### Control of mean nearest-neighbour distance in InN (wurtzite) by biaxial strain in the (0001) plane

Problem: determine the biaxial strain in the (0001) plane that gives InN (wurtzite) a mean nearest-neighbour distance of 2.147 Å ± 0.003 Å. Method: PBE, as run in GPAW. Runs can be carried out at -3, -1.5, 0, +1.5 and +3 %, and at no other setting.

The search starts at 0 %. The result there is 2.179 Å. So far the value is too high. It is known that stretching a crystal usually moves its atoms apart. The search therefore moves to −3 %, with the result 2.148 Å. The target is reached within the tolerance after two runs, and the search ends here.